I looked for the pressure at which ZrSnSe4 (Cmmm) has a volume per atom of 25.895 Å³, allowing 0.100 Å³ either way, and used r2SCAN in VASP for every run. The available settings are 0, 1.5, 3, 4.5 and 6 GPa. No runs are possible between or beyond these values.

At 0 GPa, the first run gave 27.087 Å³.

At this point the result was too high. It is known that pressure lowers the volume per atom, and that told me which side to search on. The next setting was 1.5 GPa, with a result of 26.474 Å³.

Drawing a straight line through the last two results, I expected the target near 2.9 GPa. The closest setting I could use was 3 GPa, which gave 25.943 Å³.

Since this lies within the tolerance, no further runs were needed. The search took three runs in total.